### Finding the biaxial strain in the (001) plane that gives YS (rock salt) the wanted Fermi velocity

Goal: find the biaxial strain in the (001) plane at which YS (rock salt) has a Fermi velocity of 8.87 ×10⁵ m/s, give or take 0.02 ×10⁵ m/s. Method: r2SCAN in the unnamed code. For this check, the available settings are -1.6, -0.8, 0, +0.8 and +1.6 %, so the answer has to come from one of those.

Starting point 0 %, result 9.02 ×10⁵ m/s. Above target. To see which way to go, the next run is at -1.6 %, with 9.22 ×10⁵ m/s.

That step went the wrong way. Trying +1.6 % on the other side gives 8.77 ×10⁵ m/s. The last two runs, joined by a straight line, hit the target at roughly +0.89 %. +0.8 % is the nearest setting I can use, and it gives 8.88 ×10⁵ m/s. That is within the tolerance, so the search stops here.